The question was which of 11 crystals that contain cadmium comes to an effective electron mass of 0.319 mₑ, within 0.010 mₑ. I calculated the effective electron mass one candidate at a time with PBEsol in VASP 6.6.1.

The table below lists the minimum direct gap of each candidate, taken from earlier calculations.

| candidate | minimum direct gap (eV) |
|---|---|
| Li2CdSnS4 (Pmn2_1) | 1.95 |
| MgCdHgTe3 (P3m1) | 0.29 |
| ZnAl4CdO8 (F-43m) | 3.20 |
| Zn3CdSe2S2 (R3m) | 1.21 |
| Ga4CdSnO8 (F-43m) | 1.51 |
| ZnCd2HgTe4 (Pm) | 0.32 |
| Cd3HgSeS3 (P3m1) | 0.30 |
| MgCd2Te2S (I-4m2) | 1.08 |
| Cs2MgCdBr6 (P-3m1) | 3.24 |
| Zn2Cd2Te3S (Cm) | 0.48 |
| Cd3PbTe4 (R3m) | 0.98 |

The choice was guided by earlier results for crystals that contain cadmium, where those with a larger minimum direct gap mostly also have a larger effective electron mass.

1. The first candidate was ZnCd2HgTe4, with an effective electron mass of 0.035 mₑ.
2. Since the result was below the target, I moved to Li2CdSnS4, with a larger minimum direct gap of 1.95 eV, and got 0.256 mₑ.
3. This was too low, which called for a larger minimum direct gap. I chose ZnAl4CdO8 at 3.20 eV, and the result was 0.322 mₑ.

This time the result was 0.322 mₑ for ZnAl4CdO8, close enough to 0.319 mₑ, and three runs had been enough.